Search over share of Si replaced by Zr for the elastic constant C11 of SiS2 (CdI2 type)

Question: at which share of Si replaced by Zr does the elastic constant C11 of SiS2 (CdI2 type) reach 157.34 GPa, within 4.00 GPa? The answer is obtained from r2SCAN+D3(BJ) calculations in the unnamed code. Calculations are available only at 0, 25, 75 and 100 %.

Starting at 75 %, the value obtained is 146.52 GPa. Too low, and with a single point the direction is undetermined. A second run at 0 % yields 217.14 GPa. Runs at 0 % and 75 % enclose the target. The intermediate setting 25 % gives 167.02 GPa. The target 157.34 GPa lies between the results for 25 % and 75 %, which are adjacent settings. Neither is within the tolerance. Of the two, 25 % is closer (167.02 GPa). A straight line between them gives about 49 % for the target.